**Log: screening crystals of space group P-6m2 by maximum zone-centre phonon frequency without LO shift**

Using PBE+D3(BJ) in the unnamed code, I compute the maximum zone-centre phonon frequency without LO shift of one candidate after another among 14 crystals of space group P-6m2 until one is at 229.6 cm⁻¹ to within 20.0 cm⁻¹.

Here is the volume per atom of each candidate, as known from earlier work:

```
candidate,volume per atom (Å³)
Nb2Se3S,20.641
ReMoS4,17.020
WMoO4,11.487
TaMoN2Cl2,14.550
TaMoSe4,20.323
ScNbTe4,27.003
GaInS2,23.889
WMoSe4,19.789
WMoS4,17.372
WMoTe4,24.234
Ga2SeS,22.982
TaWAs2Cl2,18.371
GaHgS2,25.051
NbBiSe4,24.059
```

Previous results for crystals of space group P-6m2 link a larger volume per atom with a lower maximum zone-centre phonon frequency without LO shift in most cases, and I choose the next candidate with that in mind. Starting with TaWAs2Cl2, I get a maximum zone-centre phonon frequency without LO shift of 299.7 cm⁻¹. Too high. I moved to TaMoSe4, whose volume per atom is larger (20.323 Å³), and got 335.4 cm⁻¹. I expected TaMoSe4 to come closer, but it moved away. The volume per atom does not tell the whole story. To bring the value down I chose GaInS2, whose volume per atom of 23.889 Å³ is larger. Its result is 331.4 cm⁻¹. The result is above the target, so I picked ScNbTe4, with a larger volume per atom of 27.003 Å³. Result: 240.4 cm⁻¹. This is within tolerance, so the search ends here after four runs.